## Strain along [110] under uniaxial stress as a handle on the uniaxial stress of BaHg2As2 (I4/mmm)

Using PBEsol in VASP, we vary the strain along [110] under uniaxial stress for BaHg2As2 (I4/mmm) until its uniaxial stress comes to 0.399 GPa, within 0.090 GPa. The set of possible settings is limited to -2.4, -1.2, +1.2 and +2.4 %.

We start at -2.4 % and obtain -0.953 GPa. So far the result is too low, and more stretching needs more tensile stress. That points to -1.2 % as the next setting. It gives -0.442 GPa. A straight line through the two latest results hits the target at about +0.8 %. The closest setting is +1.2 %, with a result of 0.432 GPa. This result is close enough to 0.399 GPa, so we stop here.